The strain along [11-20] under uniaxial stress is sought at which Ga5As3P2 (R3m) has a minimum direct gap of 0.68 eV, to within 0.01 eV. The minimum direct gap is calculated with PBE+D3(BJ) using CP2K. The calculations used structures previously relaxed with PBEsol. Runs can be performed at 0, +0.75, +1.5 and +2.25 %, and at no other setting.

The search starts at 0 %, with a result of 0.86 eV. The first run used the extreme setting at one end of the available range, and its value was already too high. Only settings on one side of it could therefore bring the value down, and the next run used +1.5 %, which gave 0.74 eV. A linear estimate based on the last two runs points to about +2.25 %, and the nearest available setting, +2.25 %, yields 0.69 eV. The result agrees with the target of 0.68 eV within the tolerance, so no further runs were made.